Worked example: which strain along [001] under uniaxial stress yields the wanted uniaxial stress for TiNbN2 (P4/mmm)

The task is to find the strain along [001] under uniaxial stress that brings the uniaxial stress of TiNbN2 (P4/mmm) to -5.213 GPa, within 1.000 GPa. Each run is a calculation with PBEsol in VASP 6.6.1. Only the settings -1.6, -0.8, +0.8 and +1.6 % are available for the calculations.

The first run is at +0.8 %. It gives 4.720 GPa.

We have a value that is too high. It is known that more stretching needs more tensile stress. That points the search toward -0.8 %. With -0.8 % we obtain -5.113 GPa.

That is close enough to -5.213 GPa. No further run is needed.